Which biaxial strain in the (001) plane yields the wanted density for HfTaNb2N4 (Pmm2)

Task: find the biaxial strain in the (001) plane at which the density of HfTaNb2N4 (Pmm2) reaches 11.99 g/cm³, within 0.01 g/cm³. Calculations with LDA in VASP answer this. The available settings are -1.5, -1, -0.5 and 0 %, and nothing in between can be run.

Run one: 0 %, giving 11.91 g/cm³. Because stretching a crystal usually lowers its density, a value that is too low calls for a move toward -1 %. There the result is 12.07 g/cm³. Drawing a straight line through the last two results puts the target at about -0.50 %. The run at -0.5 %, the nearest setting, gives 11.99 g/cm³. That is within the tolerance of the target, so the search ends.